Target for this search: a density of 3.088 g/cm³ for Si2GeO6 (C2), within 0.005 g/cm³, set by choosing the biaxial strain in the (001) plane. The runs are done with PET-OMat-S in UPET. At present, the calculations can be carried out at -1, -0.5, 0, +0.5 and +1 % only.

At 0 %, the first result is 3.039 g/cm³. The value so far is too low. Because stretching a crystal usually lowers its density, the next run uses -0.5 %, which gives 3.065 g/cm³. The linear estimate through the last two points is about -0.94 %. At -1 %, the nearest setting available, the result is 3.090 g/cm³. That is close enough to 3.088 g/cm³, and the search stops after three runs.

The table below lists every run described above, in the order in which it was made.

```
strain (%)  density (g/cm³)
0                     3.039
-0.5                  3.065
-1                    3.090
```